Question: at which share of Se replaced by S does the band gap of Pb2TeSe (P4/mmm) reach 0.428 eV, within 0.006 eV? The answer is obtained from r2SCAN calculations in the unnamed code. Calculations are available only at 0, 25, 50, 75 and 100 %.

An initial calculation at 25 % gives 0.374 eV. Too low, and with a single point the direction is undetermined. A second run at 75 % yields 0.313 eV. Wrong direction. Reversing to 0 % yields 0.427 eV. This satisfies the tolerance for the target value 0.428 eV, and the search ends after three runs.